Question: at which share of Cd replaced by Bi does the distance to the site's neighbours of Cd2Sn2Sb3P (C2) reach 3.010 Å, within 0.007 Å? Calculations with r2SCAN in the unnamed plane-wave code are used to answer it. Runs are available only at 0, 8.33, 12.5 and 25 %.

Starting at 8.33 % yields 2.981 Å. Too low. With only one point the direction is unclear, so 25 % was tried next, giving 3.006 Å. That is within tolerance of the target, so the search stops here.